Which strain along a shortest lattice vector under uniaxial stress gives NaSbTeSe (single layer) a mean nearest-neighbour distance of 2.7456 Å, within 0.0008 Å? This is determined with PBEsol in Quantum ESPRESSO. No settings other than -2.4, -1.2, 0, +1.2 and +2.4 % are available for runs.

The first run, at 0 %, gives 2.7525 Å. The current value is too high. It is known that stretching a crystal usually moves its atoms apart. The next setting is therefore -2.4 %, giving 2.7454 Å. This meets the target within the tolerance. The search ends after two runs. Interpolation between the runs puts exactly 2.7456 Å at about -2.33 %.